Here the question is at which biaxial strain in the (0001) plane the density of ZrCl3 (P6_3/mcm) comes to 3.15 g/cm³ (within 0.01 g/cm³). Calculations with rev-vdW-DF2 in Quantum ESPRESSO provide the answer. Runs are available at -0.8, 0, +0.8 and +1.6 % and at no other settings.

At 0 %, the starting point, the result is 3.10 g/cm³. The value so far is too low. Since stretching a crystal usually lowers its density, the next run moved to −0.8 %, which gave 3.15 g/cm³. The result falls within the tolerance, so this setting is the one we keep.